### Finding the pressure that gives Ni8SiGe3 (P-6m2) its target volume per atom

We want the pressure at which the volume per atom of Ni8SiGe3 (P-6m2) comes to 11.203 Å³, give or take 0.030 Å³. Calculations with PBE in CP2K should tell us. For this study, runs are limited to 0, 4, 8 and 12 GPa, with nothing in between.

The first run, at 0 GPa, gives 11.868 Å³.

So far the result is too high. We know that pressure lowers the volume per atom, so that points to 8 GPa as the next setting. It gives 11.387 Å³.

A straight line through the last two runs reaches the target at about 11.1 GPa. The nearest available setting is 12 GPa, which gives 11.183 Å³.

That is inside the tolerance, so the search stops here after three runs.

Here is the full list of runs described above, in order:

```
pressure (GPa)  volume per atom (Å³)
0                             11.868
8                             11.387
12                            11.183
```